Target: an effective hole mass of 0.29 mₑ, within 0.02 mₑ, from a pool of 11 crystals that contain calcium. Each run covers one candidate, using LDA in PySCF 2.15.1. Prior to these calculations, each structure was relaxed using PBEsol.

For each candidate, the band gap from earlier calculations is as follows.

| candidate | structure | band gap (eV) |
|---|---|---|
| CaSe | rock salt | 1.90 |
| Ca4Te3S | Pm-3m | 1.50 |
| CaF2 | fluorite | 7.04 |
| CaS | rock salt | 2.16 |
| CaTe | rock salt | 1.37 |
| Ca2AlSbO6 | Fm-3m | 2.39 |
| Ca4S3O | Pm-3m | 2.13 |
| Ca4SO3 | Pm-3m | 2.68 |
| Ca2TeS | P4/mmm | 1.59 |
| Sr3CaSe4 | Pm-3m | 2.15 |
| Ca4TeS3 | Pm-3m | 1.88 |

Earlier results for crystals that contain calcium show that those with a larger band gap mostly have a larger effective hole mass. This guides the choice of candidates.

First up is CaS: 0.45 mₑ. The value lies above the target. Next is Ca2TeS, whose band gap of 1.59 eV is smaller, and it gives 0.32 mₑ. A straight line through the last two results puts the target at a band gap of about 1.46 eV. Of the candidates left, Ca4Te3S comes nearest with 1.50 eV, and it gives 0.31 mₑ. The search is therefore over: this crystal meets 0.29 mₑ.